Calculations with rigid-ion Morse in LAMMPS determine the strain along [0001] under uniaxial stress at which the uniaxial stress of ZnSnO3 (R-3) comes to 1.98 GPa, within 0.20 GPa. Runs are available only at -1, -0.5, +0.5 and +1 %.

The run at -0.5 % comes first and gives -1.01 GPa. It is known that more stretching needs more tensile stress. The value so far being too low, +0.5 % was chosen next and gave 1.00 GPa. A straight line through the last two runs reaches the target at about +0.99 %. The nearest available setting, +1 %, gives 1.99 GPa. The value is close enough to the target, so no further run is needed. The search took three runs.

The runs described above are collected below in chronological order.

```
strain (%)  uniaxial stress (GPa)
-0.5                        -1.01
0.5                          1.00
1                            1.99
```